### Determination of the pressure required for a target lattice parameter a in BaCaZr2O6 (P4/mmm)

For BaCaZr2O6 (P4/mmm), the pressure required to bring the lattice parameter a to 4.15 Å, within 0.01 Å, was established by a series of PBE calculations with GPAW. The available settings are restricted to 0, 2.5, 5 and 10 GPa.

A value of 4.18 Å resulted from the initial run at 0 GPa.

The value obtained so far was too high. Since pressure usually shortens the lattice parameters, the search moved to 2.5 GPa, which gave 4.15 Å. With this value, the target is reproduced within the tolerance, and the search was terminated.